The task is to find the biaxial strain in the (0001) plane at which the minimum direct gap of Ge3N4 (P31c) reaches 1.2 eV, within 0.1 eV. We answer this with LDA calculations in VASP 6.6.1. Calculations are limited to this set: 0, +1.5, +3 and +4.5 %.

We start at +1.5 % and get 2.0 eV. Too high so far. To see which way the value moves, we try +3 % and get 1.6 eV. A linear estimate from the last two runs points to about +4.5 %. We take +4.5 %, the closest available setting, and get 1.2 eV. That falls within the tolerance, so the search is finished.

For reference, here are all of the runs in the order they were carried out.

| strain (%) | minimum direct gap (eV) |
|---|---|
| 1.5 | 2.0 |
| 3 | 1.6 |
| 4.5 | 1.2 |